Finding the strain along [0001] under uniaxial stress for a set band gap in AlCuO2 (R-3m)

At which strain along [0001] under uniaxial stress does the band gap of AlCuO2 (R-3m) come to 1.72 eV, within 0.02 eV? Calculations with PBEsol in VASP 6.6.1 answer this. Only the settings -2, -1, 0, +1 and +2 % are available for this search.

A first run at 0 % returns 1.94 eV.

This is above the target. One run does not show which way to move, so a second run follows at −2 %. It gives 2.15 eV.

A straight line through the last two runs reaches the target at about +2.1 %. The nearest available setting is +2 %, and it gives 1.73 eV.

The value falls within the tolerance of the target, which ends the search.

All runs appear below in the sequence in which they were carried out.

| strain (%) | band gap (eV) |
|---|---|
| 0 | 1.94 |
| −2 | 2.15 |
| 2 | 1.73 |